The aim is to find which of 11 films with (10-10) faces has a surface energy of 1.102 J/m², within 0.100 J/m². The surface energy is calculated for one candidate at a time with MACE-MPA-0 in MACE 0.3.16.

Earlier calculations give the mean nearest-neighbour distance for every candidate, as shown in the following table.

```
candidate,crystal structure,film,mean nearest-neighbour distance (Å)
MgTe(10-10),wurtzite,7.9 Å,2.746
MnCdTe2(10-10),P-3m1,7.3 Å,2.848
Co2Cu(10-10),P-3m1,8.5 Å,2.412
NbReSi(10-10),P-62m,11.9 Å,2.523
Tc(10-10),hcp,9.4 Å,2.650
Ti2NbN3(10-10),P-3m1,5.2 Å,1.974
TiCoSi(10-10),P-62m,20.9 Å,2.411
MgAl(10-10),R-3m,6.1 Å,2.842
MoP(10-10),NiAs type,11.1 Å,2.403
Ti2NbAl3(10-10),P-3m1,11.7 Å,2.659
ZrHf2C3(10-10),P-3m1,8.6 Å,2.199
```

The candidates are films with (10-10) faces. For such films with (10-10) faces, earlier results link a larger mean nearest-neighbour distance with a lower surface energy in most cases. The choice relies on this link.

The first calculation, for ZrHf2C3(10-10), yields a surface energy of 3.603 J/m².

Since the value is above the target, a crystal with a larger mean nearest-neighbour distance is chosen next. This is MnCdTe2(10-10) (2.848 Å), which gives 0.170 J/m².

Joining the two most recent results by a straight line indicates a mean nearest-neighbour distance of about 2.672 Å. Among those left, Ti2NbAl3(10-10) (2.659 Å) lies nearest and gives 1.683 J/m².

On a linear estimate, the target corresponds to a mean nearest-neighbour distance of about 2.732 Å. Among the candidates not yet tried, MgTe(10-10) is closest with 2.746 Å. Its result is 0.275 J/m².

Result of the search: no match. To meet the target of 1.102 J/m², the wanted crystal should have a mean nearest-neighbour distance between 2.659 Å and 2.746 Å, judging from the computed values and the rule used to choose candidates. No untried candidate lies in this range. The best result was 1.683 J/m², for Ti2NbAl3(10-10).